The biaxial strain in the (0001) plane required for a prescribed mean nearest-neighbour distance in InN (wurtzite)

I ask at which biaxial strain in the (0001) plane the mean nearest-neighbour distance of InN (wurtzite) reaches 2.1983 Å, within 0.0006 Å, and answer this with MACE-MPA-0 calculations in MACE. For this question I was limited to 0, +1, +2 and +3 %.

The initial run at 0 % gives a value of 2.1882 Å. At this point my result was too low. It is known that stretching a crystal usually moves its atoms apart, so the next setting I chose was +1 %, and it yielded 2.1983 Å. The result agrees with 2.1983 Å within the tolerance, which concluded the search. In total I made two runs.